**Finding the pressure that gives Ni2SiGe (P2_1/m) a set volume per atom**

Which pressure gives Ni2SiGe (P2_1/m) a volume per atom of 12.37 Å³, within 0.04 Å³? Each run is a PBEsol calculation in VASP 6.6.1. Runs are limited to 0, 2.5, 5 and 7.5 GPa.

Run 1 at 0 GPa yields 12.48 Å³.

So far the result is too high. Because pressure lowers the volume per atom, the search moves to 2.5 GPa. The result there is 12.30 Å³.

No setting meets the tolerance. The target of 12.37 Å³ lies between the results for 0 GPa and 2.5 GPa, two neighbouring settings, but neither is close enough. The closer one is 2.5 GPa, at 12.30 Å³. A straight line between the two results reaches 12.37 Å³ at about 1.5 GPa.